Finding a target minimum direct gap among crystals that contain aluminium

Target: a minimum direct gap of 3.5 eV ± 0.1 eV, among 9 crystals that contain aluminium. Each minimum direct gap is calculated individually with LDA in GPAW. Structures come from an earlier relaxation with r2SCAN. The table below lists the known mean atomic mass for every candidate.

```json
[
  {"candidate": "Y3Ta2Al3O14 (C2)", "mean atomic mass (u)": 42},
  {"candidate": "CdAl2O4 (spinel)", "mean atomic mass (u)": 33},
  {"candidate": "ZnAlInTe2S2 (C2)", "mean atomic mass (u)": 75},
  {"candidate": "ScAlIn2N4 (Cm)", "mean atomic mass (u)": 45},
  {"candidate": "Zr2Al2O7 (C2/m)", "mean atomic mass (u)": 32},
  {"candidate": "AlInAs2 (P-4m2)", "mean atomic mass (u)": 73},
  {"candidate": "AlGaAg2Se4 (I-4)", "mean atomic mass (u)": 79},
  {"candidate": "LaAlO3 (P3m1)", "mean atomic mass (u)": 43},
  {"candidate": "Al2SnPbO6 (I-42m)", "mean atomic mass (u)": 48}
]
```

In earlier results for crystals that contain aluminium, the minimum direct gap is mostly smaller where the mean atomic mass is higher. The search relies on this within these crystals.

First, Al2SnPbO6 is calculated, giving a minimum direct gap of 1.2 eV. Too low. The next candidate, Zr2Al2O7, has a lower mean atomic mass of 32 u and gives 3.5 eV. The search therefore ends here, with this crystal as the one sought.